A worked example: the density of states near the Fermi level of TiTa2NbC4 (Cmmm) as a function of the share of C replaced by Ge

Here we want to know what share of C replaced by Ge brings the density of states near the Fermi level of TiTa2NbC4 (Cmmm) to 0.403 states/eV per atom, within a tolerance of 0.004 states/eV per atom. Each step is a calculation with LDA using VASP. You cannot pick any value you like here. Runs are possible at 0, 6.25, 12.5 and 25 %, and at no other settings.

Our first try is at 6.25 %, and it gives 0.331 states/eV per atom. Since the result is too low and a single run cannot show the direction, we try 25 % next, which gives 0.404 states/eV per atom. That is within the tolerance of the target, so the search is finished. For a finer answer, interpolation between the runs puts exactly 0.403 states/eV per atom at roughly 24.74 %.